The aim is to identify, among 9 crystals that contain tin, a crystal whose effective electron mass is 0.201 mₑ to within 0.020 mₑ. Candidates are calculated one after another with PBE using VASP. Each candidate's band gap has already been calculated. The values are given in the table below.

```
candidate	band gap (eV)
SrLiLaSn3O9 (P3m1)	1.019
ZrHf2SnO8 (P-42m)	3.821
HfGeSn2O8 (Cmm2)	1.530
ZnSnCl6 (R-3)	1.734
GeSnC2 (P6_3mc)	1.206
KNaLa2Sn4O12 (Pmm2)	1.231
SiGeSn2O8 (P1)	2.590
ZnAl6SnN8 (Pm)	2.240
MgSnO3 (R-3)	2.556
```

Earlier results for crystals that contain tin show that those with a larger band gap mostly have a larger effective electron mass. This guides the choice of the next candidate.

1. Calculated first, SiGeSn2O8 has an effective electron mass of 0.603 mₑ.
2. As the result exceeds the target, the next candidate should have a smaller band gap. SrLiLaSn3O9, with 1.019 eV, yields 0.201 mₑ.

This value lies within the tolerance, which identifies the crystal sought. The search stops after two runs.